The question addressed here is which of 11 crystals that contain indium reaches a shear modulus of 25.4 GPa, allowing a deviation of 1.0 GPa. Candidates were calculated singly with PBE in VASP 6.6.1. The following table lists the mean nearest-neighbour distance of each candidate, taken from earlier calculations.

```
candidate,mean nearest-neighbour distance (Å)
InCuTe2 (P4/mmm),2.9417
AlGaIn2Sb4 (R3m),2.7404
Al3InSbAs3 (R3m),2.5498
AlGaInP3 (Imm2),2.4218
ScInNi2 (Heusler),2.7217
InP (zinc blende),2.5802
Al2GaInSb4 (Cm),2.7105
InP2N3 (Cm),1.7626
Al2InAsP2 (Cm),2.4350
Ga2InAsP2 (Imm2),2.4499
Sc5InN6 (Cmmm),2.2444
```

In earlier results for crystals that contain indium, crystals with a larger mean nearest-neighbour distance have mostly shown a lower shear modulus. This observation is used to choose among the candidates.

Starting with AlGaIn2Sb4, the result is 22.7 GPa.

As the result falls short of the target, the search moves to a smaller mean nearest-neighbour distance. The next candidate, Al2GaInSb4 (2.7105 Å), yields 26.1 GPa.

The result falls within the tolerance, so this crystal is the one that was looked for, and the search ends after two runs.